Identifying a crystal with a target refractive index among crystals that contain titanium

We sought, among 9 crystals that contain titanium, a crystal with a refractive index of 1.60 to within 0.03. Candidates were calculated one after another with PBEsol using VASP 6.6.1. Values of the band gap from earlier calculations are collected for all candidates in the following table.

```
candidate          band gap (eV)
TiTl2F6 (P-3m1)            3.724
Y2Ti2O7 (Fd-3m)            2.832
MgTiO3 (C2/m)              2.777
TiO2 (P6_222)              3.389
Ca2TiSnO6 (Fm-3m)          3.203
Mg4TiN4 (P-43m)            2.333
TiSnO4 (F-43m)             3.890
Sr2TiSnO6 (Fm-3m)          3.159
Sr2TiO4 (I4/mmm)           1.973
```

Among crystals that contain titanium, a larger band gap has mostly been found together with a lower refractive index in earlier results, and the selection of candidates was guided accordingly. We began with MgTiO3, for which the refractive index is 2.13. Since the result is too high, TiSnO4, whose band gap is larger at 3.890 eV, was calculated next, giving 1.61. This crystal thus satisfies the target of 1.60 within the tolerance and is the one sought.